Which thickness of a film with (110) faces brings the band gap of CdSe (zinc blende) to 1.12 eV, give or take 0.02 eV? The calculations below, done with PBE+D3(BJ) in VASP, settle it. All calculations start from structures already relaxed with PBE. Settings other than 6.6, 8.8, 11 and 13.2 Å could not be run, so only those values are covered.

A first run at 11 Å yields 1.20 eV.

That is too high, and one run doesn't show which way to go, so the second run is at 6.6 Å. It gives 1.45 eV.

Wrong direction. Going to the other side, at 13.2 Å, gives 1.11 eV.

Close enough: the result is within tolerance, and three runs were needed in total.